We have 11 films with (100) faces and want one with a net spin moment per atom of 0.24 μB, allowing 0.05 μB. Calculations with r2SCAN in VASP 6.6.1 are made for one candidate at a time. The crystal structures used here had been relaxed beforehand with PBEsol.

Earlier calculations have already provided the density of states near the Fermi level for all candidates. They are collected in the following table.

| candidate | crystal structure | film | DOS within 0.2 eV of the Fermi level (states/eV per atom) |
|---|---|---|---|
| MgMnGe(100) | P4/nmm | 3.8 Å | 0.599 |
| Mn2B(100) | I4/mcm | 10.0 Å | 0.771 |
| Co2Ru(100) | – | 9 Å, Co at the surface | 1.168 |
| TiVO4(100) | Cmmm | 9.7 Å | 0.198 |
| Ni2Pd(100) | Immm | 6.5 Å | 1.134 |
| VO2(100) | P4_2/mnm | 9.1 Å | 0.323 |
| CaMnSn(100) | P4/nmm | 4.4 Å | 0.697 |
| CoCu4(100) | – | 7 Å, Cu at the surface | 0.460 |
| CaCo2P2(100) | I4/mmm | 5.7 Å | 0.462 |
| CoCu(100) | C2/m | 8.1 Å | 0.571 |
| FeNi3Pt(100) | – | 7 Å, Pt at the surface | 1.031 |

A useful guide comes from earlier results for films with (100) faces. Those with a higher density of states near the Fermi level mostly have a larger net spin moment per atom, so we pick candidates with this in mind.

First we calculate CaCo2P2(100) and find 0.00 μB.

The result is below the target. We therefore try MgMnGe(100), with a higher density of states near the Fermi level of 0.599 states/eV per atom, and obtain 1.21 μB.

Too high, then, and so the next candidate should have a lower density of states near the Fermi level. We take CoCu(100) (0.571 states/eV per atom) and find 0.88 μB.

With three runs completed, the search has found nothing, and it is worth seeing why it stops. The rule guiding the search, applied to the results so far, calls for a density of states near the Fermi level between 0.462 states/eV per atom and 0.571 states/eV per atom when aiming at 0.24 μB. No untried candidate falls between those values. The closest we came was 0.00 μB, for CaCo2P2(100).